Task: among 17 crystals of four elements, find one with a longitudinal speed of sound of 3.03 km/s (tolerance 0.10 km/s). Method: PBEsol, in GPAW, one candidate per run. Volume per atom of the candidates, from earlier calculations:

| candidate | volume per atom (Å³) |
|---|---|
| Ba2TaAlO6 (P4/mmm) | 12.818 |
| LiZnPSe4 (I-4) | 24.209 |
| CsRbZrF6 (P3m1) | 18.286 |
| YZnAgP2 (P3m1) | 18.669 |
| Rb2Mg2SbP (P4mm) | 29.572 |
| Al4SbAs2P (I-42m) | 23.681 |
| SrCaW2O8 (I-4) | 13.615 |
| CaAlBiO (P6_3mc) | 22.231 |
| Al6SbAs3P2 (P31m) | 22.977 |
| CsKCdSe2 (P-4m2) | 34.181 |
| Cs2AgBiBr6 (Fm-3m) | 35.081 |
| Rb2GaInSe4 (I-42m) | 28.570 |
| MgZnHgTe3 (P3m1) | 31.802 |
| AlInB2O6 (R-3) | 9.157 |
| ZnPb2Te2S (P-3m1) | 26.851 |
| Al4GaInAs6 (C222) | 23.736 |
| ZnCu2SiS4 (I-4) | 17.677 |

Among crystals of four elements, a larger volume per atom has mostly gone with a lower longitudinal speed of sound in earlier results. The choice of candidate follows this trend.

First candidate: Al4SbAs2P, with a longitudinal speed of sound of 5.78 km/s.

Too high, so a crystal with a larger volume per atom is next: Cs2AgBiBr6, with volume per atom 35.081 Å³. It gives 2.80 km/s.

Estimate (straight line, last two results): volume per atom of 34.201 Å³. Remaining candidate closest to it: CsKCdSe2, 34.181 Å³. Result: 2.97 km/s.

The target is 3.03 km/s, and this crystal meets it. Total: three runs.